The following runs, performed with PBE in VASP, seek the share of Cu replaced by Pt that brings the lattice parameter a of TaAl2Cu (I4/mmm) to 5.49 Å, with a tolerance of 0.02 Å. Calculations are available only at the following settings: 0, 25, 50, 75 and 100 %.

The search begins at 0 %, where the result is 5.39 Å. At the extreme setting used first, the value was too low. This leaves only the settings on one side to be tried. The run at 25 % gives 5.43 Å. Although the last step brought the value closer to the target, it was insufficient, and a run at 50 %, further along, follows. It yields 5.49 Å. With this result inside the tolerance, the search is complete after three runs.